For GaNi2Bi (Pmn2_1), the biaxial strain in the (001) plane is varied until the calculated strain normal to the plane equals −1.80 % within 0.20 %. All runs use PBE in VASP 6.6.1. Calculations are available only at the following settings: -1.6, -0.8, +0.8 and +1.6 %.

At +0.8 %, the initial run gives −0.91 %.

With the result too high, the next setting is chosen on the side indicated by physics: a crystal that is stretched in a plane usually gets thinner across it. The run at +1.6 % returns −1.72 %. The result is close enough to the target, and the search stops after two runs.